**Finding the right pressure for a target change in volume per atom of Al2NiRh (P4/mmm)**

Using MACE-MPA-0 in MACE, we search for the pressure that gives Al2NiRh (P4/mmm) a change in volume per atom of -3.0 %, within a tolerance of 0.1 %. Keep in mind that the runs are limited to 1.5, 3, 4.5 and 6 GPa.

Our first calculation is at 1.5 GPa, and it gives -0.8 %. We started at the edge of the range and landed too high. From here the search can only go one way, so we try 3 GPa. This gives -1.6 %. A linear estimate from the last two points puts the target near 5.6 GPa, so we run at 6 GPa, the closest setting, and get -3.0 %. This lands close enough to -3.0 %, and we stop.